The question is which biaxial strain in the (100) plane brings the minimum direct gap of CsPbBr2Cl (P4/mmm) to 1.62 eV, within 0.01 eV. Calculations with PBE in Quantum ESPRESSO answer it. Before these calculations, each structure was relaxed with r2SCAN. Runs are possible only at -1.6, -0.8, 0, +0.8 and +1.6 %.

The first run, at 0 %, gives 1.72 eV.

The value exceeds the target. One run cannot show which way to go. A second run at -0.8 % gives 1.62 eV. This meets the target of 1.62 eV within the tolerance. The search stops after two runs.